This search looks for the share of V replaced by Nb at which the density of V3Sn (Pm-3n) comes to 8.30 g/cm³, within 0.07 g/cm³. Each run uses PBE in SIESTA. Only the values 0, 16.7, 66.7, 83.3 and 100 % can be sampled in the calculations.

The starting point is 16.7 %. It gives 7.55 g/cm³.

This is too low. One run does not show which way to go, so a second run is made at 83.3 %. It gives 8.48 g/cm³.

From a straight line through the last two points, the target lies at about 70 %. The run at 66.7 % gives 8.26 g/cm³.

The result is within the tolerance, so the search stops. In total we made three runs.

Below is the full list of runs, in the order in which they were made.

```
share replaced (%),density (g/cm³)
16.7,7.55
83.3,8.48
66.7,8.26
```